Searching crystals of space group F-43m that contain sulfur for a given band gap

The task is to find, among 12 crystals of space group F-43m that contain sulfur, a crystal with a band gap of 2.001 eV within 0.200 eV. We use r2SCAN in the unnamed code and treat the candidates one by one. The following table lists the mean atomic mass of each candidate, which is known beforehand.

| candidate | mean atomic mass (u) |
|---|---|
| MgIn4HgS8 | 67.2 |
| NbTeS | 84.2 |
| CsCuMoS4 | 60.1 |
| CsAgMoS4 | 66.4 |
| MoTeS | 85.2 |
| TaTeS | 113.5 |
| PtTeS | 118.2 |
| CsLiMoS4 | 52.0 |
| BeSO4 | 17.5 |
| HgSO4 | 49.4 |
| CsInMoS4 | 67.4 |
| CaSO4 | 22.7 |

The choice of the next candidate follows a trend seen in earlier results for crystals of space group F-43m that contain sulfur: a higher mean atomic mass mostly comes with a smaller band gap.

The first candidate is CsCuMoS4, and its band gap comes out as 1.676 eV.

The value lies below the target. We therefore choose HgSO4, with a lower mean atomic mass of 49.4 u, and obtain 2.290 eV.

The last two results, joined by a straight line, point to a mean atomic mass of about 54.4 u. Of the candidates left, CsLiMoS4 (52.0 u) comes closest, and its calculation returns 1.808 eV.

The result meets the target of 2.001 eV, so this crystal is the one sought.